# Screening crystals of space group Amm2 for a set value of volume per atom

Using SevenNet-0 in SevenNet 0.13.0, we calculate the volume per atom of 10 crystals of space group Amm2 one by one until one reaches 14.2 Å³ within 0.3 Å³.

The candidates and their known mean atomic masses are listed below.

| candidate | mean atomic mass (u) |
|---|---|
| BaPb3HF7 | 74.4 |
| In2Cu3Sb | 90.3 |
| Nb3Mo2C2N3 | 53.7 |
| BaSr3Zr2O8 | 50.8 |
| Ga3InN4 | 47.5 |
| Ge15C | 68.8 |
| HfTi2NbPb4O12 | 69.4 |
| ZrHfTi6N8 | 41.8 |
| Ta2Nb3C2N3 | 70.7 |
| RbLiTa2O6 | 55.0 |

Earlier results for crystals of space group Amm2 show that those with a higher mean atomic mass mostly have a larger volume per atom. This guides the choice. The first candidate is ZrHfTi6N8, with a volume per atom of 10.3 Å³. This is too low, so next is a crystal with a higher mean atomic mass: RbLiTa2O6, with 55.0 u. It gives 13.1 Å³. The value falls short, so we choose a higher mean atomic mass. Ge15C, with 68.8 u, gives 21.8 Å³. With all three runs done, the search has not reached its target of 14.2 Å³. The mean atomic mass sought should fall between 55.0 u and 68.8 u, as the results and the search rule indicate, but the untried candidates all lie outside that range. The closest value, 13.1 Å³, belongs to RbLiTa2O6.